Crystals of space group Pmma: selection by density of states near the Fermi level

Calculations with LAK in VASP 6.6.1, made for one candidate at a time, are used to identify which of 9 crystals of space group Pmma has a density of states near the Fermi level of 0.481 states/eV per atom, within 0.020 states/eV per atom. Structural relaxation preceded the calculations and was carried out with r2SCAN.

Each candidate's mean atomic mass, known beforehand, is given in the following table.

```json
[
  {"candidate": "ZrWN2", "mean atomic mass (u)": 75.8},
  {"candidate": "IrW", "mean atomic mass (u)": 188.0},
  {"candidate": "HfNi2Si", "mean atomic mass (u)": 81.0},
  {"candidate": "TiPt", "mean atomic mass (u)": 121.5},
  {"candidate": "ZrTaN2", "mean atomic mass (u)": 75.0},
  {"candidate": "SiC", "mean atomic mass (u)": 20.0},
  {"candidate": "WMoN2", "mean atomic mass (u)": 77.0},
  {"candidate": "TaNbN2", "mean atomic mass (u)": 75.5},
  {"candidate": "TaMoN2", "mean atomic mass (u)": 76.2}
]
```

Earlier results for crystals of space group Pmma show that those with a higher mean atomic mass mostly have a higher density of states near the Fermi level, and this guides the choice.

Calculation begins with TaNbN2, which gives 0.146 states/eV per atom.

The value is below the target. Moving to a higher mean atomic mass, the search turns to TiPt (121.5 u), which gives 0.821 states/eV per atom.

Joining the last two results by a straight line gives a mean atomic mass of roughly 98.3 u for the target. With a mean atomic mass of 81.0 u, HfNi2Si is the closest of those left, and its result is 0.481 states/eV per atom.

This crystal is therefore the one sought, and the search ends.